Which of 10 films that contain arsenic has a minimum direct gap of 1.52 eV, within 0.05 eV? Candidates are calculated one at a time with PBEsol in Quantum ESPRESSO.

The table below gives the mean nearest-neighbour distance of each candidate. All values come from earlier calculations.

| candidate | crystal structure | film | mean nearest-neighbour distance (Å) |
|---|---|---|---|
| GaInAs2(100) | Pmn2_1 | 6.2 Å | 2.494 |
| In2AsP(11-20) | R3m | 10.6 Å | 2.563 |
| Al2GaAsP2(010) | – | 12 Å, As at the surface | 2.359 |
| Ga2AsP(11-20) | R3m | 3.9 Å | 2.324 |
| GaIn4SbAs4(11-20) | R3m | 6.5 Å | 2.594 |
| CdAs(010) | Pbca | 7.8 Å | 2.556 |
| Ga3InAs2P2(010) | Cm | 6.0 Å | 2.389 |
| ScAsO4(110) | I4_1/amd | 4.8 Å | 1.785 |
| Al2GaIn2As5(010) | Cm | 6.2 Å | 2.482 |
| Al3GaIn2As3P3(010) | Cm | 18.2 Å | 2.405 |

For films that contain arsenic, earlier results link the mean nearest-neighbour distance to the minimum direct gap. Those with a larger mean nearest-neighbour distance mostly have a smaller minimum direct gap. The search makes use of this trend.

For In2AsP(11-20), the first candidate, the minimum direct gap is 0.85 eV.

The value lies below the target. The next choice is Al3GaIn2As3P3(010), with a smaller mean nearest-neighbour distance of 2.405 Å. It gives 1.30 eV.

A linear estimate from the last two results places the target near a mean nearest-neighbour distance of 2.328 Å. The closest remaining candidate is Ga2AsP(11-20), at 2.324 Å, which gives 1.85 eV.

A straight line through the last two results puts the target at a mean nearest-neighbour distance of about 2.373 Å. Of the remaining candidates, Al2GaAsP2(010) comes nearest, with 2.359 Å. It gives 1.50 eV.

The result agrees with the target of 1.52 eV within the tolerance. This crystal is the one looked for.